How a crystal with a target elastic constant C12 is picked out from crystals with the zinc-blende structure

Here it is shown how one of 9 crystals with the zinc-blende structure can be found with an elastic constant C12 within 4 GPa of 48 GPa. Each calculation is made with PET-OMAD-S in UPET and covers a single candidate. The table below gives the volume per atom for each candidate, as obtained in earlier calculations.

```json
[
  {"candidate": "HgTe", "volume per atom (Å³)": 34.66},
  {"candidate": "BeS", "volume per atom (Å³)": 14.17},
  {"candidate": "PbTe", "volume per atom (Å³)": 46.57},
  {"candidate": "GeC", "volume per atom (Å³)": 11.89},
  {"candidate": "SnC", "volume per atom (Å³)": 15.94},
  {"candidate": "TaC", "volume per atom (Å³)": 13.76},
  {"candidate": "MgS", "volume per atom (Å³)": 22.54},
  {"candidate": "SiC", "volume per atom (Å³)": 10.34},
  {"candidate": "InN", "volume per atom (Å³)": 15.54}
]
```

Earlier results for crystals with the zinc-blende structure show that those with a larger volume per atom mostly have a lower elastic constant C12. This is used to guide the choice of the next candidate. First, SnC is calculated, and a value of 93 GPa is found. A larger volume per atom should bring the value down, so MgS is chosen, with 22.54 Å³. Its result is 49 GPa. Since the result is close enough to the target, 48 GPa, this crystal is taken as the answer.